Finding the biaxial strain in the (010) plane that gives MgCdF4 (Cmmm) a chosen mean nearest-neighbour distance

Here we search for one setting. What biaxial strain in the (010) plane brings the mean nearest-neighbour distance of MgCdF4 (Cmmm) to 2.015 Å? We accept any result within 0.005 Å. The runs use UPET 0.3.1 with PET-OMAD-S. We can only run the calculation at a fixed set of settings. These are -3, -1.5, 0, +1.5 and +3 %.

First try: 0 %. This gives 2.039 Å. We are too high at the moment. Recall that stretching a crystal usually moves its atoms apart. This points us to -3 %, which gives 1.987 Å. Draw a straight line through the last two runs. It reaches the target at about -1.4 %. The nearest available setting is -1.5 %. It gives 2.013 Å. The result lies within the tolerance. The search is over after three runs.